The task: find the biaxial strain in the (001) plane at which WMoSe2S2 (Pm) has an effective hole mass of 1.04 mₑ, to within 0.03 mₑ. We compute with PBE+D3(BJ) in GPAW 26.7.0. Runs are possible at -4.5, -3, -1.5 and 0 %, and at no other setting.

The search begins at 0 %, which gives 0.76 mₑ. The first run uses the extreme setting and gives a value that is too low. Only settings on one side remain, so the search moves to −1.5 %, which gives 0.85 mₑ. A linear estimate puts the target at about −4.7 %. The closest available setting is −4.5 %, which yields 1.13 mₑ. The linear estimate from the last two runs points to about −3.5 %. We run at −3 %, the closest available setting, and obtain 0.97 mₑ. The target 1.04 mₑ lies between the results for −4.5 % and −3 %, which are neighbouring settings, but neither result falls within the tolerance. The closest is −3 %, with 0.97 mₑ. A straight line between the two results reaches the target at about −3.7 %.